### Choosing the biaxial strain in the (001) plane that gives GeS2 (Ibam) a wanted minimum direct gap

We look for the biaxial strain in the (001) plane at which GeS2 (Ibam) has a minimum direct gap of 2.42 eV. A deviation of up to 0.01 eV is accepted. The calculations use r2SCAN+D3(BJ) in the unnamed plane-wave code. Calculations are available only at -2.4, -1.2, 0, +1.2 and +2.4 %.

The first setting tried is -2.4 %. The calculation gives 2.29 eV.

The first run was made at a setting at one end of the range, and its value was too low, so only settings on one side remain. The next run therefore uses -1.2 %, which gives 2.32 eV.

A linear estimate from the last two runs puts the target near +2.8 %. The closest setting that can be used is +2.4 %. The run there gives 2.42 eV.

This is within the tolerance of the target. The search stops here.